The question here is at which biaxial strain in the (010) plane the mean nearest-neighbour distance of MoB (Cmcm) reaches 2.0811 Å, within 0.0010 Å. We answer it with calculations using PET-OMat-S in UPET. Calculations are available only at the following settings: -0.5, 0, +0.5 and +1 %.

Starting at +1 %, we obtain 2.1041 Å. Given that the value is too high and that stretching a crystal usually moves its atoms apart, the appropriate next setting is 0 %. It yields 2.0884 Å. From a linear estimate based on the last two runs, the target should lie at about -0.46 %. Running at -0.5 %, the closest available setting, gives 2.0808 Å. This is within the tolerance, so the search stops here.

All runs mentioned above appear in the table below, listed in the order in which they were made.

| strain (%) | mean nearest-neighbour distance (Å) |
|---|---|
| 1 | 2.1041 |
| 0 | 2.0884 |
| -0.5 | 2.0808 |